The density of crystals of space group R-3m and the search for a given value

The question was which of 14 crystals of space group R-3m has a density of 5.38 g/cm³, within 0.20 g/cm³. The density had to be calculated with rev-vdW-DF2 in VASP for one candidate at a time.

Each candidate's mean atomic mass, known in advance, is given below:

| candidate | mean atomic mass (u) |
|---|---|
| InCd | 113.61 |
| CuCl2 | 44.82 |
| InPbSe | 133.66 |
| FeBi2Se4 | 112.81 |
| In2SnTe4 | 122.68 |
| Zr2Ti2C3N | 41.03 |
| MgPbI4 | 123.18 |
| NiBr2 | 72.83 |
| Nb4Se3 | 86.93 |
| Sb2Te2Se | 115.54 |
| NaMg2As2 | 44.29 |
| GePb | 139.91 |
| SnS2 | 60.94 |
| KAsO2 | 36.50 |

To choose the next candidate, I relied on earlier results for crystals of space group R-3m: those with a higher mean atomic mass mostly show a higher density.

Starting with KAsO2, I obtained a density of 4.21 g/cm³. This value is too low. A higher mean atomic mass was called for, so I chose SnS2, at 60.94 u, which gave 4.39 g/cm³. To bring the value up, the next crystal needed a higher mean atomic mass. I took Nb4Se3, with 86.93 u, and the result was 7.85 g/cm³. A linear estimate from the last two results gives a mean atomic mass of about 68.38 u. The closest remaining candidate is NiBr2, with 72.83 u, which gave 5.20 g/cm³. This result, 5.20 g/cm³ for NiBr2, is within the tolerance, so the search ended after four runs.